The aim is to identify which of 11 films that contain arsenic has an ionisation energy of 5.37 eV, within 0.10 eV. The ionisation energy is calculated for one candidate at a time with PBEsol in VASP 6.6.1. The geometries were taken from an earlier relaxation with PBE. For each candidate, the band gap has been obtained in earlier calculations. These values are listed here.

```
candidate	crystal structure	film	band gap (eV)
GaIn2SbAs2(100)	Imm2	8.8 Å	0.83
AlGa2In3As3P3(10-10)	P31m	6.2 Å	0.87
AlInAsP(11-20)	R3m	8.2 Å	1.31
Na2LiGaAs2(110)	Cmce	13.9 Å	0.68
Cd2As2O7(110)	C2/m	16.7 Å	1.63
Mg2As2O7(110)	C2/m	15.5 Å	3.18
In4SbAsP2(010)	Cm	10.9 Å	0.68
BAs(110)	zinc blende	15.3 Å	0.23
GaIn2As2P(11-20)	P3m1	6.3 Å	0.54
Al3AsP2(100)	I-4m2	9.9 Å	0.83
Na3AsS4(001)	P-42_1c	7.2 Å	2.15
```

In earlier results for films that contain arsenic, the band gap and the ionisation energy mostly rise together: a larger band gap goes with a higher ionisation energy. This trend is used in selecting the next candidate.

Starting with In4SbAsP2(010), a value of 4.92 eV was obtained. To bring the value up, the next pick had a larger band gap. It was GaIn2SbAs2(100), whose band gap was 0.83 eV, and the result was 4.87 eV. Contrary to expectation, GaIn2SbAs2(100) gave a result further from the target, so the band gap cannot serve as the sole guide. Further candidates are considered. Being below the target, the result points to a larger band gap. For AlInAsP(11-20) (band gap 1.31 eV), the calculation gave 5.34 eV. The target is met by AlInAsP(11-20), at 5.34 eV. The search required three runs.